## How the pressure can bring Ge2Pb3Se5 (R-3m) to a wanted density

In this section I look for the pressure that brings the density of Ge2Pb3Se5 (R-3m) to 7.22 g/cm³, within 0.01 g/cm³, with calculations done in UPET at the PET-OMat-S level. Only the settings 0, 0.5, 1, 1.5 and 2 GPa were available for the runs.

I started with a run at 0 GPa, which gives 7.15 g/cm³. Physics gives a clear hint here: pressure raises the density. With the value too low, the next setting to try was 1 GPa, and it produced 7.29 g/cm³. According to a straight line through the last two points, the target lies at about 0.50 GPa. The nearest setting that can be used is 0.5 GPa, which gives 7.22 g/cm³. That is within the tolerance, so this run concluded the search.